At which biaxial strain in the (001) plane does the minimum direct gap of ZnS (zinc blende) reach 2.211 eV, within 0.002 eV? I answer this question with calculations using AM05 in Elk. The geometries come from an earlier relaxation with PBEsol. Calculations are available only at the following settings: -1, 0, +1 and +2 %.

I started the search at +1 %, where the value comes out as 2.121 eV. Being below the target, this result calls for a second run to establish the direction. At −1 % I obtain 2.212 eV. That is close enough to 2.211 eV, and the search is complete. Interpolation between the calculated points places exactly 2.211 eV at approximately −0.98 %.